Let's find which biaxial strain in its plane brings the ionisation energy of SnO (single layer) to 5.45 eV, within 0.01 eV. The calculations use LDA in GPAW. Just so it's clear, the relaxation of the structures was done earlier, with PBEsol. We can only run the calculation at a fixed set of settings, namely 0, +1, +2 and +4 %.

So first we try +1 %. That gives 5.64 eV.

That's too high, but one run doesn't tell us which way to go, so we try 0 % next. It gives 5.70 eV.

A straight line through the last two results hits the target at roughly +4.2 %. The nearest setting to that is +4 %, which gives 5.45 eV.

That is within the tolerance, so the search ends here, after three runs.